The aim is to set the pressure so that ZnCdTe2 (P3m1) reaches a band gap of 1.94 eV, to within 0.02 eV. Calculations with HSE06@PBE in GPAW are used for this. The calculations used structures already relaxed with a different method, PBEsol. Bear in mind that the runs are limited to 0, 1.5, 3 and 6 GPa.

A first calculation at 0 GPa gives 1.57 eV.
The first setting was the outermost one available. Its value was too low. So the remaining choices all lie on one side. We try 1.5 GPa next and obtain 1.67 eV.
A linear estimate from the last two points puts the target near 5.6 GPa. We run at 6 GPa, the closest setting on offer, and get 1.93 eV.
This meets the target of 1.94 eV. We stop here.